Status of the search among crystals of three elements for a wanted formation energy

My aim is a crystal among 13 crystals of three elements with a formation energy of −2.7295 eV/atom, give or take 0.1000 eV/atom. I run TM calculations in VASP 6.6.1 for one candidate after another.

For each candidate, the mean nearest-neighbour distance from earlier calculations is listed below.

| candidate | structure | mean nearest-neighbour distance (Å) |
|---|---|---|
| LiTlC | half-Heusler | 2.391 |
| SrNi2O6 | P-31m | 1.913 |
| V3WSi2 | Fmm2 | 2.460 |
| TaNbN2 | Pmma | 2.204 |
| ZrTa3C4 | Pm-3m | 2.251 |
| LiInSe2 | R-3m | 2.755 |
| HgCdSe2 | P-4m2 | 2.655 |
| CaSiAs2 | I-42d | 2.490 |
| CaReF6 | R-3m | 2.040 |
| LaNbO4 | I4_1/a | 1.977 |
| Cr3W2N5 | P-6m2 | 2.079 |
| Ti7VC4 | R3m | 2.063 |
| CaAg2Ge2 | I4/mmm | 2.653 |

Among crystals of three elements, earlier results show that a larger mean nearest-neighbour distance mostly goes with a higher formation energy. I let this guide which candidate to try.

I started with LaNbO4. Its formation energy comes out as −3.2536 eV/atom. The value is too low. So the next pick is Cr3W2N5, whose mean nearest-neighbour distance is larger, at 2.079 Å. It gives −0.3816 eV/atom. From a linear estimate over the last two runs, the mean nearest-neighbour distance should be about 1.996 Å. The closest remaining candidate is CaReF6 at 2.040 Å, which gives −2.7083 eV/atom. With this result, I have found the crystal I was looking for, after three runs.